This section searches 10 crystals that contain indium for a crystal with a bulk modulus of 146.7 GPa, allowing a deviation of 5.0 GPa. Calculations with PBEsol in VASP are carried out for one candidate after another. The table below lists the formation energy of each candidate, taken from earlier calculations.

```
candidate    structure  formation energy (eV/atom)
ScAlIn2N4         P3m1                     −0.7469
Y2ScInN4            Cm                     −1.3901
ScInSiGeO7          P1                     −2.4899
Al2In3As3P2        R3m                     −0.2880
MnInBr3            R3m                     −0.7418
Al3InB2N6           P1                     −1.0365
LiInCd2Se4       I-42m                     −0.7006
AlGaIn2Sb4          Cm                     −0.0840
AlGaIn2Se6       P-6m2                     −0.4584
In2Cu        CdI2 type                      0.0956
```

Earlier results for crystals that contain indium show that those with a higher formation energy mostly have a lower bulk modulus. This guides the choice of candidates.

Starting with In2Cu, the search obtains a bulk modulus of 62.8 GPa. Since the result is below the target, a crystal with a lower formation energy is chosen next. This is ScAlIn2N4, whose formation energy is −0.7469 eV/atom, and its result is 150.3 GPa. Since this result is within the tolerance of the target value, the search among the candidates is complete.